Among 10 films with (010) faces, a crystal with a work function of 4.62 eV, within 0.06 eV, was sought. The work function was calculated for one candidate at a time with PW91 in SIESTA. Values of the mean nearest-neighbour distance from earlier calculations are collected below for all candidates.

| candidate | crystal structure | film | mean nearest-neighbour distance (Å) |
|---|---|---|---|
| TiPdSi2(010) | Pmn2_1 | 11.8 Å | 2.5205 |
| CoAuSi2(010) | Pmn2_1 | 16.4 Å | 2.3630 |
| Ti2Si2GeC(010) | – | 8 Å, C at the surface | 2.3534 |
| YPt(010) | Pnma | 6.7 Å | 2.8513 |
| V3Ga(010) | Cmmm | 6.2 Å | 2.5753 |
| PtIrSi2(010) | P2_1/m | 3.5 Å | 2.3872 |
| RuWO4(010) | Cmmm | 3.4 Å | 1.9538 |
| AlMo3(010) | Immm | 8.8 Å | 2.6503 |
| Ti2TaSi2Ge(010) | – | 8 Å, Ta at the surface | 2.5218 |
| Ti2Si2GeSn(010) | – | 8 Å, Sn at the surface | 2.5621 |

Among films with (010) faces, a larger mean nearest-neighbour distance has mostly gone with a smaller work function in earlier results, and the selection was made accordingly.

The calculation for AlMo3(010), taken first, yields 4.46 eV.

The result is too low. The next candidate, V3Ga(010), has a smaller mean nearest-neighbour distance (2.5753 Å) and gives 4.24 eV.

The result for V3Ga(010) moved away from the target, contrary to the rule of thumb, so the mean nearest-neighbour distance alone does not determine the outcome. The search was continued. Since the value falls short of the target, TiPdSi2(010) was taken next because of its smaller mean nearest-neighbour distance of 2.5205 Å. The result is 4.59 eV.

This crystal is the one sought, and the search ends after three runs.